Question: which of 10 films that contain phosphorus has an ionisation energy of 4.92 eV, within 0.02 eV? The ionisation energy is calculated with PBEsol+D3(BJ) in GPAW 26.7.0, one candidate at a time. The crystal structures were relaxed beforehand with PBEsol.

Table: band gap for each candidate, from earlier calculations.

```
candidate       crystal structure                     film  band gap (eV)
Ga2InAsP2(010)               Imm2                    4.0 Å          1.200
Ga3Sb2P(10-10)                  –   11 Å, P at the surface          0.432
Sr2InPO6(110)               Fm-3m                   10.9 Å          0.282
AgBiPI(11-20)                 R3m                    8.1 Å          0.723
Al7As5P2(110)                   –   14 Å, P at the surface          0.716
Ga2AsP(11-20)                P3m1                    3.9 Å          1.878
AlGa2P3(100)                I-4m2                    7.7 Å          1.228
In3SbAsP(010)                Imm2                    8.7 Å          0.725
AlGaPN(11-20)                P3m1                    5.2 Å          1.025
In4AsP3(11-20)                  –  10 Å, As at the surface          0.962
```

The choice uses a trend from earlier results for films that contain phosphorus: where the band gap is larger, the ionisation energy is mostly higher.

First candidate: AlGa2P3(100), with 5.46 eV.

The value exceeds the target, so the choice moves to a smaller band gap. Ga3Sb2P(10-10) (0.432 eV) gives 4.91 eV.

That is the crystal we were looking for, found after two runs.